This section records a search among 13 yttrium-doped crystals for one with a change in volume per atom of 0.77 %, with a tolerance of 0.10 %. Candidates are calculated one after another with PET-OMat-S using UPET. The table below gives the distance to the site's neighbours of each candidate, taken from earlier calculations.

| candidate | crystal structure | defect | mean distance to neighbours (Å) |
|---|---|---|---|
| Al2SiO5 | Pnma | Y-doped, cell of 32 atoms | 2.20 |
| MgZn3Cd2O6 | R3 | Y-doped, cell of 24 atoms | 2.18 |
| ThTc2Si2 | I4/mmm | Y-doped, +1.6% biaxial strain in the (001) plane, cell of 25 atoms | 3.29 |
| NbSi3C4 | P3m1 | Y-doped, cell of 32 atoms | 2.27 |
| LaCu5 | P6/mmm | Y-doped, cell of 36 atoms | 3.15 |
| ZrC | rock salt | Y-doped, cell of 32 atoms | 2.43 |
| Zr3HfO8 | Amm2 | Y-doped, cell of 24 atoms | 2.29 |
| HfN | rock salt | Y-doped, cell of 32 atoms | 2.34 |
| Hf3N2O3 | Cmcm | Y-doped, cell of 32 atoms | 2.26 |
| Gd2O3 | Ia-3 | Y-doped, cell of 40 atoms | 2.31 |
| BaZrO3 | I4/mcm | Y-doped, cell of 40 atoms | 2.23 |
| HfIr3 | Cu3Au type | Y-doped, cell of 32 atoms | 2.86 |
| HfSiO4 | I4_1/amd | Y-doped, cell of 36 atoms | 2.30 |

Previous work on yttrium-doped crystals shows that a larger distance to the site's neighbours usually goes with a smaller change in volume per atom. Within yttrium-doped crystals, this serves as a guide when choosing which candidate to calculate.

First, Y-doped NbSi3C4 is calculated, giving a change in volume per atom of 2.21 %.

The value is too high. A crystal with a larger distance to the site's neighbours is taken next, Y-doped ZrC (2.43 Å), and gives 1.19 %.

Since the result exceeds the target, Y-doped HfIr3 is chosen next for its larger distance to the site's neighbours of 2.86 Å. Its value is 0.84 %.

This crystal matches the target within the tolerance and is the one sought.